## The band gap of crystals that contain germanium and the choice of a candidate

The aim is to find, among 11 crystals that contain germanium, one with a band gap of 3.1 eV within 0.3 eV. Candidates are calculated one at a time with HSE06 in the unnamed plane-wave code. Structural relaxation had been carried out earlier with r2SCAN, not with the method of these calculations.

Each candidate's mean atomic mass is known beforehand and given in the table.

```
candidate     structure  mean atomic mass (u)
ZnGeN2           Pna2_1                 41.51
TaGe               Cmcm                126.79
Mg2SiGeO6          C2/m                 24.53
AgGePS              R3m                 60.88
Ni3Pt5Si8Ge8     I4/mmm                 81.55
Sc2Ge2O7           C2/m                 31.56
Ga4Co6GeSn3          C2                 75.80
GeSnTe2            R-3m                111.63
ZrGeO4         I4_1/amd                 37.98
GeSn3O8            Immm                 46.40
Fe4SiGe3             R3                 58.67
```

For crystals that contain germanium, previous results indicate that the band gap is mostly smaller where the mean atomic mass is higher. Candidates are chosen accordingly.

For the first candidate, AgGePS, the band gap is found to be 0.6 eV.

The result falls short of the target, so the search turns to a lower mean atomic mass. With Sc2Ge2O7, whose mean atomic mass is 31.56 u, the value is 6.3 eV.

From a straight line through the last two points, a mean atomic mass of about 48.02 u is expected to meet the target. GeSn3O8 comes closest at 46.40 u and gives 2.9 eV.

This matches the target of 3.1 eV within the tolerance, so the search is complete.